For MgF2 (P4_2/mnm), the lattice parameter c is to be brought to 3.097 Å, within 0.003 Å, by varying the share of Mg replaced by Zn. Calculations with PBEsol in the unnamed plane-wave code supply the values. The accessible settings are limited to 0, 25, 50, 75 and 100 %.

Starting at 100 %, the calculation returns 3.128 Å.

A value too high at the extreme setting leaves settings on one side only. Of these, 50 % comes next. Its result is 3.097 Å.

The search ends here, after two runs. The result is within the tolerance.